This study addressed the pressure required for a density of 6.835 g/cm³ in GeBiSbSe4 (I-4m2), within 0.040 g/cm³. The density was calculated with PBEsol using GPAW. Only the settings 0, 2, 4 and 8 GPa were available for the calculations.

The first run, at 2 GPa, gave 6.725 g/cm³.
Because pressure raises the density and the last result was too low, the search proceeded to 4 GPa. This run gave 6.921 g/cm³.
Between 2 GPa and 4 GPa, two adjacent settings, the result crossed the target of 6.835 g/cm³ without either value falling within the tolerance. The nearest result, 6.921 g/cm³, was obtained with 4 GPa. By linear interpolation, the target corresponded to about 3.1 GPa.